### Searching crystals of space group I4/m for a wanted minimum direct gap

Question: which of 12 crystals of space group I4/m reaches a minimum direct gap of 5.56 eV, to within 0.20 eV? Candidates are run one after another with HSE06@PBE in GPAW. For the structures, we relied on a prior relaxation with PBEsol.

We already have the mean atomic mass for all candidates, as shown here:

\begin{tabular}{lr}
\hline
candidate & mean atomic mass (u) \\
\hline
In2Te5 & 124 \\
Ca2TaGaO6 & 43 \\
HfSnPb2O6 & 81 \\
Mg4ZnO5 & 24 \\
SnS2 & 61 \\
Sr2CaMoO6 & 41 \\
HfGeO3 & 60 \\
Sr2TaGaO6 & 52 \\
Ca2ZnMoO6 & 34 \\
Sr2TaInO6 & 57 \\
Sr2TaAlO6 & 48 \\
La2ReO5 & 68 \\
\hline
\end{tabular}

In earlier results for crystals of space group I4/m, the ones with a higher mean atomic mass have mostly had a smaller minimum direct gap. We use this to pick the next candidate. First up is HfGeO3. Its minimum direct gap comes out at 3.01 eV. That is too low, so next comes a crystal with a lower mean atomic mass: Mg4ZnO5, at 24 u. It gives 5.64 eV. This crystal is the one we were after, and the search ends.